The candidates are 14 crystals that contain aluminium, and the target is a density of 5.0 g/cm³, within 0.1 g/cm³. Calculations with PBE in Quantum ESPRESSO treat them one at a time. Each candidate comes with a known mean atomic mass, listed here.

```
candidate    structure  mean atomic mass (u)
Y2AlRuO6         Fm-3m                 40.19
AlGa3In2N6          Pm                 45.82
ScAlN2        I4_1/amd                 24.99
Nb3AlCN3          Pmm2                 44.97
Ti3AlB2       P6_3/mmc                 32.03
Zn2AlNi3        P4/mmm                 55.64
TiAl2Ag            R3m                 52.43
Sc3Al2N5          C2/m                 25.89
InAlN2          Pmn2_1                 42.45
TiNbAl4CuRu       Pmm2                 51.66
Ti4AlCN4           R3m                 28.65
Al2Ga4Sb3P3      P-4m2                 65.92
Sr2AlBiO6        Fm-3m                 50.72
Al4Ni3            C2/m                 40.57
```

The choice is guided by earlier results for crystals that contain aluminium: in these, a higher mean atomic mass mostly comes with a higher density. For Zn2AlNi3, the first candidate, the result is 7.6 g/cm³. The value is too high, which points to a lower mean atomic mass. The next candidate, Ti4AlCN4 at 28.65 u, gives 5.0 g/cm³. This crystal meets the target of 5.0 g/cm³, so the search ends after two runs.